## Determination of the thickness of a film with (0001) faces at which AlGaO3 (R-3) attains a given minimum direct gap

The question to be answered is at which thickness of a film with (0001) faces the minimum direct gap of AlGaO3 (R-3) reaches 3.71 eV, within 0.02 eV. It is answered by calculations with PBEsol in VASP. It is assumed that runs are possible at 4.4, 8.8, 13.3 and 17.7 Å and at no other settings.

First, the calculation is carried out at 4.4 Å. The result is 2.83 eV. The value from the first run, made at a limiting setting, is too low. The search is thus confined to one side, and 13.3 Å is tried next, giving 3.75 eV. The results at 4.4 Å and 13.3 Å bracket the target. A run is therefore made at 8.8 Å, between the two, and 3.70 eV is found. The result agrees with the target within the tolerance, so the search is stopped after three runs.